# Finding the biaxial strain in the (0001) plane at which InBSbP (R3m) reaches a given Poisson's ratio

At which biaxial strain in the (0001) plane does the Poisson's ratio of InBSbP (R3m) come to 0.234, within 0.002? This is found out here by a series of calculations with PBEsol, carried out in Quantum ESPRESSO 7.5. The choice of settings is limited, since a run can be set up only at -1.5, 0, +1.5 and +3 %.

The search is started at 0 %, where 0.249 is obtained. So far the value is too high. One run is not enough to show which way to go, so the calculation is repeated at −1.5 %, giving 0.263. If a straight line is drawn through the last two results, the target is reached at about +1.6 %. The run is made at the nearest available setting, +1.5 %, and gives 0.234. The result is close enough to the target, 0.234, and no further runs are needed. In total, three runs were made.